Searching crystals that contain gadolinium for a target longitudinal speed of sound

Here 12 crystals that contain gadolinium are searched for a longitudinal speed of sound of 2.53 km/s, within 0.09 km/s, with one candidate at a time calculated by MACE-MPA-0 in MACE 0.3.16. Values of the mean nearest-neighbour distance for all candidates are available from earlier calculations and appear below.

```
candidate	structure	mean nearest-neighbour distance (Å)
GdCo4Ni	Cmmm	2.4756
NaGdGa6	P4/mmm	2.9870
GdAlHg	P6_3/mmc	2.8890
CeGd2O3	I-4m2	2.3283
GdTlHg	P6_3/mmc	3.0949
LaGdSO2	P3m1	2.4703
GdGa3O6	Cm	1.9198
Gd4BiSbO4	P4/mmm	2.5201
GdCoNi4	Cmmm	2.4835
GdAl3Ni	I4mm	2.4865
GdAl2GaO6	Cm	1.8767
Gd2AlGaO6	R3	2.0154
```

Earlier results for crystals that contain gadolinium show that those with a larger mean nearest-neighbour distance mostly have a lower longitudinal speed of sound, which guides the choice among these candidates.

For CeGd2O3, the first candidate, the result is 3.88 km/s. Too high a result calls for a larger mean nearest-neighbour distance, and GdAlHg, with 2.8890 Å, gives 3.61 km/s. That is too high, so a crystal with a larger mean nearest-neighbour distance comes next: GdTlHg, whose mean nearest-neighbour distance is 3.0949 Å. It gives 2.53 km/s. The crystal thus meets the target within the tolerance, and the search ended.